To determine the strain along [1-100] under uniaxial stress at which MgCdS2 (P3m1) attains a volume per atom of 24.52 Å³, within 0.01 Å³, a series of PBE calculations was carried out in VASP 6.6.1. Calculations are available only at -1, -0.5, 0, +0.5 and +1 %, so the search is confined to these settings.

The value obtained at 0 %, the starting point, is 24.56 Å³. Because stretching a crystal usually gives it more volume, a result that is too high points to the side of the range where -1 % lies, and the run at that setting gave 24.48 Å³. A straight line through the last two results reaches the target at about -0.50 %. The nearest available setting is -0.5 %, which gives 24.52 Å³. This lies within the tolerance, and the search ended there.

All runs mentioned in the preceding account are summarized below in their original order.

| strain (%) | volume per atom (Å³) |
|---|---|
| 0 | 24.56 |
| -1 | 24.48 |
| -0.5 | 24.52 |